For Ge (P6_3/mmc), the biaxial strain in the (10-10) plane is varied until the mean nearest-neighbour distance reaches 2.512 Å within 0.001 Å, with each run calculated by PBE in CP2K. The choice is limited to 0, +1.2, +2.4 and +3.6 %, because runs were possible only at these settings.

A first run at 0 % results in 2.496 Å.

Up to this point the value was too low. It is known that stretching a crystal usually moves its atoms apart, so the search moved to +2.4 % and obtained 2.506 Å.

A linear estimate from the last two runs puts the target at about +3.8 %, so the next run is at +3.6 %, the nearest setting available. It gives 2.513 Å.

The difference from the target is within the tolerance, and the search was complete after three runs.